The share of Pt replaced by Ni at which Pt (fcc) reaches a target volume per atom

At which share of Pt replaced by Ni does the volume per atom of Pt (fcc) reach 12.1 Å³, within 0.2 Å³? This is answered by calculations with MEAM in LAMMPS 22 Jul 2025. We can perform runs at 0, 25, 50, 75 and 100 %, but at no other settings.

The first run, at 25 %, gives 14.1 Å³. This is too high. One run does not show which way to move, so a second run is made at 75 %. It gives 12.0 Å³. With this the target of 12.1 Å³ is met within the tolerance, and the search is complete. An exact value of 12.1 Å³ would, by interpolation, lie at about 72.6 %.